**Which of the crystals that contain bismuth has the wanted transverse speed of sound?**

Among 9 crystals that contain bismuth, we look for one with a transverse speed of sound of 2.13 km/s, within 0.06 km/s. We calculate candidates one by one with PBEsol in VASP 6.6.1.

For each candidate, the table gives the known mean atomic mass.

```
candidate,mean atomic mass (u)
GaBiSO6 (P312),45.2
Mg3Bi2 (P-3m1),98.2
BiSb6As (R3m),126.8
Li2LuBiS4 (C2/m),65.8
LaBi (rock salt),173.9
BiO2 (C2/c),80.3
NaTiSnBiO6 (R3),49.5
LaPtBi (half-Heusler),181.0
Ga2InBi2As (I-4m2),124.5
```

Among crystals that contain bismuth, a higher mean atomic mass mostly goes with a lower transverse speed of sound, according to earlier results. This guides our next pick.

First we calculate Mg3Bi2, which gives a transverse speed of sound of 1.62 km/s.

The result falls short, so we pick NaTiSnBiO6, whose mean atomic mass is lower at 49.5 u. We obtain 3.19 km/s.

The last two results, on a straight line, place the target at a mean atomic mass near 82.4 u. BiO2 lies closest with 80.3 u and gives 2.17 km/s.

With this crystal the search is complete after three runs, since it is the one we are looking for.